At which share of Ti replaced by Zr would the density of TiNiSn (half-Heusler) come to 8.0 g/cm³, within 0.1 g/cm³? This was determined by PET-OMAD-S calculations in UPET 0.3.1. The set of settings at which runs could be made was restricted to 0, 25, 50, 75 and 100 %.

A first calculation was made at 50 %. The result was 7.7 g/cm³. Being too low, the first result alone did not indicate which way to move. A second run at 25 % gave 7.5 g/cm³. As the result had moved away from the target, the direction was reversed and 75 % was tried. It gave 7.8 g/cm³. The change was in the right direction but too small. A run further on, at 100 %, gave 8.0 g/cm³. The tolerance was met at this point, and the search ended.